### Locating the biaxial strain in the (0001) plane that gives WMo3Se8 (P-6m2) a chosen density

For WMo3Se8 (P-6m2), the question is which biaxial strain in the (0001) plane gives a density of 7.27 g/cm³, to within 0.01 g/cm³. It is answered with rev-vdW-DF2 calculations in VASP. The available settings are limited to 0, +0.5, +1 and +1.5 %.

The search starts at 0 %, which gives 7.44 g/cm³. With the result too high and given that stretching a crystal usually lowers its density, the search moves to +0.5 %: 7.38 g/cm³. A linear estimate from the last two runs puts the target near +1.42 %. The closest setting available, +1.5 %, gives 7.27 g/cm³. The result is close enough to the target, and no further runs are needed.